Among 15 crystals of four elements, one with an effective hole mass of 1.05 mₑ, within 0.05 mₑ, was sought by calculating candidates in sequence with GPAW 26.7.0 and PBE.

I list below the band gap of the candidates, as known from earlier calculations.

```
candidate   structure  band gap (eV)
Al2GaB3As6         Cm          0.321
ZrTiPb2O6        Imm2          2.428
MgZn6CdO8        Imm2          0.870
SiGeSn4O8        P3m1          1.369
La2TiPbO6         R-3          2.166
AlGaCu2Se4        I-4          0.379
KHfPBr2         P-6m2          0.516
Ca2ZnCdO4          Pm          1.505
ZnCd3TeSe3        R3m          0.501
CaHf2SnO6        Amm2          3.298
MgTa2SnO8        Amm2          2.215
KNa2Nb3S9        P3m1          0.469
Tl9SbAs2S9       P3m1          1.353
BaTiH2S2         Pmm2          0.676
TiSnPb2O6        I4mm          2.155
```

Earlier results show a tendency among crystals of four elements: a larger band gap mostly goes with a larger effective hole mass. This served as a guide for the choice. I began with MgTa2SnO8, which gave 1.52 mₑ. To bring the value down, I chose Tl9SbAs2S9, whose band gap is smaller at 1.353 eV. Its result was 1.08 mₑ. This crystal is the one that was sought, and the search ended after two runs.